We searched among 12 crystals that contain sulfur for one with a band gap of 0.91 eV, within 0.02 eV, calculating the band gap with HSEsol in VASP 6.6.1 for one candidate at a time. The structures entering the calculations were taken from an earlier relaxation with rVV10. For all candidates, the mean atomic mass is available in advance and is summarized below.

```
candidate	mean atomic mass (u)
Ga4TeSeS2 (P3m1)	68.70
Ge2Sn2TeSe2S (Pm)	87.54
GeS (Pnma)	52.34
PtSn3S8 (P-3m1)	67.31
PtGeSe2S2 (P2/m)	81.63
W3MoSe2S6 (P3m1)	83.15
GaInSeS (P-6m2)	73.89
Sn2S3 (Pnma)	66.72
Mo4Te3Se4S (Pm)	92.88
ZrSeS (P3m1)	67.42
GeBi2Sb2S7 (P3m1)	79.88
WMoS4 (P-6m2)	68.01
```

The choice of candidates was guided by earlier results for crystals that contain sulfur, in which a higher mean atomic mass mostly goes together with a smaller band gap.

1. The search started with PtGeSe2S2, whose band gap comes out as 0.77 eV.
2. This is below the target, so we turned to a crystal with a lower mean atomic mass, namely GaInSeS (73.89 u), which gives 1.10 eV.
3. Going by a linear estimate through the last two results, the target lies at a mean atomic mass near 78.35 u. Among the remaining crystals, GeBi2Sb2S7 is closest with 79.88 u, and it gives 0.92 eV.

With agreement within the tolerance, this crystal is the one sought, found after three runs.